### Volume per atom of Ca2PI (R-3m) as a function of share of P replaced by As

This search seeks the share of P replaced by As at which the volume per atom of Ca2PI (R-3m) equals 29.779 Å³ within 0.060 Å³, computed with PBEsol in Quantum ESPRESSO. Calculations are available only at 0, 33.3, 66.7 and 100 %.

The run at 66.7 % returns 29.356 Å³. This is too low, and one run does not show the direction, so a second run follows at 33.3 %. It gives 28.944 Å³. The step went the wrong way, so 100 %, on the other side, follows. It gives 29.770 Å³. With this result within tolerance, the search for 29.779 Å³ ends.

The table below lists every run in chronological order.

| share replaced (%) | volume per atom (Å³) |
|---|---|
| 66.7 | 29.356 |
| 33.3 | 28.944 |
| 100 | 29.770 |